The effective hole mass of TaVO5 (P2_1/m) should come to 2.532 mₑ, within 0.010 mₑ. I searched for the biaxial strain in the (001) plane that does this, using PBE in CP2K. We can only run it at -1.2, 0, +1.2 and +2.4 %.

At +1.2 %, the result was 2.314 mₑ. That was below the target, and one run can't show the direction. A second run at 0 % gave 2.363 mₑ. Still short of the target, though the direction was right. I tried -1.2 % next. The result was 2.537 mₑ. This lies within the tolerance of the target. The search took three runs. Between the runs, an interpolation puts exactly 2.532 mₑ near -1.17 %.